Which biaxial strain in the (001) plane gives PtS (P4_2/mmc) a minimum direct gap of 0.874 eV, within 0.005 eV? Runs with r2SCAN in Quantum ESPRESSO 7.5 are used to find it. The input structures had been relaxed with PBEsol. Runs are available only at -2, -1, 0, +1 and +2 %.

The first run, at -2 %, gives 0.757 eV.

The starting setting was the most extreme one available. Its value fell short of the target. Settings on the far side do not exist, so the search moved the other way. With -1 %, the value is 0.803 eV.

A linear estimate from the last two runs puts the target near +0.5 %. The closest setting is +1 %, which gives 0.859 eV.

The last two runs, joined by a straight line, point to about +1.5 %. The next run is at +2 %, the nearest setting. It gives 0.871 eV.

This is within the tolerance of the target, so the search stops.